### On the biaxial strain in the (100) plane at which Al3Ga4As7 (Cm) attains a prescribed strain normal to the plane

At what biaxial strain in the (100) plane does the strain normal to the plane of Al3Ga4As7 (Cm) come to −1.441 %, within a tolerance of 0.200 %? This is settled by calculations at the MACE-MPA-0 level in MACE. Calculations are, however, available only at -2.4, -1.2, +1.2 and +2.4 %, so the answer must be drawn from these settings alone.

Starting at +1.2 %, one obtains −0.760 %. It is known that a crystal that is stretched in a plane usually gets thinner across it. As the result obtained so far is too high, the search moves accordingly to +2.4 %, where the value is −1.456 %. With the target met to within the tolerance, nothing further is required. Interpolation indicates that exactly −1.441 % lies at about +2.37 %.